### Worked example: finding the strain along [010] under uniaxial stress at which TaNbAsP (Cm) reaches a chosen transverse strain

Here is a search problem. For TaNbAsP (Cm), at which strain along [010] under uniaxial stress does the transverse strain come to -0.493 % within 0.080 %? The runs use r2SCAN in VASP. Only the settings -2.4, -1.2, +1.2 and +2.4 % are open to us, so we work with these.

We start at -2.4 %. The result is 0.832 %. The current value is too high, and a crystal that is stretched in one direction usually shrinks across it. Both together point to +1.2 % as the next setting. Running it gives -0.447 %. That is within the tolerance of the target, so no further runs are needed.